### Which of the films with (11-20) faces that contain germanium has the wanted density of states near the Fermi level?

The question is which of 13 films with (11-20) faces that contain germanium has a density of states near the Fermi level of 0.49 states/eV per atom, within 0.01 states/eV per atom. It is answered by calculating the density of states near the Fermi level of the candidates one by one, with PBEsol in VASP 6.6.1.

Earlier calculations have provided the mean nearest-neighbour distance of all candidates. They are collected in the following table.

| candidate | crystal structure | film | mean nearest-neighbour distance (Å) |
|---|---|---|---|
| Ni2Ge(11-20) | P6_3/mmc | 4.0 Å | 2.416 |
| GeSn2Pb(11-20) | P3m1 | 6.7 Å | 2.752 |
| Sr5Si5Ge3Pb2(11-20) | – | 11 Å, Pb at the surface | 2.719 |
| ZnGeAsP(11-20) | R3m | 5.9 Å | 2.315 |
| SnGeSiC(11-20) | P3m1 | 5.6 Å | 2.046 |
| SiGe2Pb(11-20) | P3m1 | 6.3 Å | 2.498 |
| VGe2Sb(11-20) | R3m | 5.4 Å | 2.510 |
| SiGePbC(11-20) | P3m1 | 5.7 Å | 2.070 |
| Sr5Si5Ge3Sn2(11-20) | – | 11 Å, Sn at the surface | 2.722 |
| LaMgAl4Ge4(11-20) | – | 8 Å, Mg at the surface | 2.607 |
| Si13Ge2C5(11-20) | – | 8 Å, Ge at the surface | 2.004 |
| GePb2C(11-20) | R3m | 6.1 Å | 2.185 |
| Si2GeC(11-20) | R3m | 8.8 Å | 2.004 |

In earlier results for films with (11-20) faces that contain germanium, crystals with a larger mean nearest-neighbour distance mostly showed a higher density of states near the Fermi level. Candidates are therefore picked with this trend in mind. To begin with, the density of states near the Fermi level of SnGeSiC(11-20) is calculated. It is 0.33 states/eV per atom. The value is too low. The next candidate is therefore ZnGeAsP(11-20), whose mean nearest-neighbour distance of 2.315 Å is larger, and 0.29 states/eV per atom is found for it. With ZnGeAsP(11-20), the search has moved away from the target, contrary to the rule of thumb. Mean nearest-neighbour distance is thus only a rough guide, and further candidates are tried. A larger mean nearest-neighbour distance should bring the value up, so LaMgAl4Ge4(11-20) is chosen, with 2.607 Å. Its result is 0.49 states/eV per atom. The target, 0.49 states/eV per atom, is met within the tolerance, so the search ends with this crystal after three runs.